Target: volume per atom of CdHg3Se4 (P-43m) equal to 29.41 Å³, tolerance 0.01 Å³. Variable: biaxial strain in the (001) plane. Method: PET-MAD-S 1.6. Program: UPET. Runs are available only at the following settings: -1.5, -1, -0.5 and 0 %.

The first run is made at 0 % and gives 29.55 Å³.

As stretching a crystal usually gives it more volume, a value that is too high indicates on which side to continue. The next run uses -1 % and yields 29.41 Å³.

This value lies within the tolerance around the target of 29.41 Å³, so the search stops here.